On the pressure required for a target mean nearest-neighbour distance in Ta3Nb3C2N4 (Cm)

The question addressed here is at which pressure the mean nearest-neighbour distance of Ta3Nb3C2N4 (Cm) equals 2.1779 Å to within 0.0009 Å. Calculations with PET-MAD-S 1.6 in UPET 0.3.1 are used to answer it. The available runs are restricted to the settings 0, 2.5, 5 and 7.5 GPa.

The initial run is made at 0 GPa and gives 2.1959 Å. It is known that pressure usually brings the atoms closer together. With the present value too high, the appropriate next setting is 2.5 GPa, and it gives 2.1894 Å. A linear estimate from the last two runs places the target near 6.9 GPa. The closest setting available, 7.5 GPa, yields 2.1775 Å. This meets the target within the tolerance, and the search is concluded.